At which share of W replaced by In does the lattice parameter a of W (bcc) reach 3.45 Å, within 0.03 Å? You answer this with r2SCAN calculations in GPAW. For this task, you pick your runs from 0, 25, 50, 75 and 100 % and from nothing else.

You start at 50 % and obtain 3.29 Å. The result falls short of the target. A second run at 25 % shows the direction and gives 3.23 Å. That step made things worse, so you turn back and try 100 %, which yields 3.75 Å. The runs at 50 % and 100 % enclose the target. The next run, at 75 % in between, yields 3.47 Å. That meets the target within the tolerance. The search ends here, after four runs. The interpolated setting for exactly 3.45 Å is about 72.2 %.